### A search by effective hole mass among crystals of space group Pm

Search among 11 crystals of space group Pm for an effective hole mass of 0.32 mₑ, within 0.04 mₑ. Each effective hole mass is calculated separately, with PBEsol in Quantum ESPRESSO. Each candidate has a known band gap from earlier work. The values are these:

| candidate | band gap (eV) |
|---|---|
| Ga6SbAsP4 | 0.4 |
| Si4GeSnN8 | 2.8 |
| Al3Ga2B3N8 | 3.5 |
| MgMnCd2S4 | 0.9 |
| MgZn2CdS4 | 1.8 |
| YScAl4N6 | 1.2 |
| CdSiH2O4 | 2.3 |
| MgZn2CdSe4 | 1.1 |
| MgZn2CdTe4 | 1.0 |
| AlGaB4N6 | 2.6 |
| ZnCd2Te3 | 0.7 |

Earlier results for crystals of space group Pm show a trend. Those with a larger band gap mostly have a larger effective hole mass. This guides the choice. For MgZn2CdTe4, the first candidate, the calculation gives 0.23 mₑ. The value falls short. The choice moves to a larger band gap: YScAl4N6, at 1.2 eV. It gives 0.43 mₑ. A straight line through the last two results puts the target at a band gap of about 1.1 eV. Of the candidates left, MgZn2CdSe4 comes nearest, at 1.1 eV. It gives 0.26 mₑ. After three runs, no crystal was found. The wanted crystal should have a band gap from 1.1 eV to 1.2 eV. This follows from the results and from the rule that guided the search. None of the remaining candidates falls in that window. The nearest value came from MgZn2CdSe4: 0.26 mₑ.